Films that contain gold screened for a wanted work function

The aim was to find, among 12 films that contain gold, a crystal with a work function of 5.378 eV within 0.100 eV. Calculations used PBEsol in Quantum ESPRESSO, one candidate after another. Earlier calculations give the mean nearest-neighbour distance of every candidate. These values are listed below.

```
candidate	crystal structure	film	mean nearest-neighbour distance (Å)
CuAuSn2(11-20)	P-3m1	4.2 Å	2.60
AuRhPb4(100)	I422	13.9 Å	2.84
LiAu3(111)	–	9 Å, Au at the surface	2.80
K2Cu2Au(100)	–	7 Å, Cu at the surface	2.81
MgAu(110)	CsCl type	18.4 Å	2.80
NiAu(001)	C2/m	4.3 Å	2.50
InAu3(100)	Pmmn	4.7 Å	2.90
LaAu(010)	Cmcm	22.7 Å	3.10
Au3Pd2Pt(11-20)	–	8 Å, Pt at the surface	2.72
In2NiCu2Au(11-20)	P3m1	8.8 Å	2.58
SrAu2As2(100)	P4/nmm	6.8 Å	2.70
Tl2Cd3Au5(11-20)	–	8 Å, Tl at the surface	2.82
```

We guided the choice by a trend seen in earlier results for films that contain gold. Those with a larger mean nearest-neighbour distance mostly show a smaller work function.

1. The first calculation, for AuRhPb4(100), gives 3.800 eV.
2. To raise the result, we chose In2NiCu2Au(11-20), whose mean nearest-neighbour distance is smaller (2.58 Å). This gives 4.459 eV.
3. The value is too low. The next candidate, NiAu(001), has a smaller mean nearest-neighbour distance of 2.50 Å and gives 5.373 eV.

This is the crystal that was sought.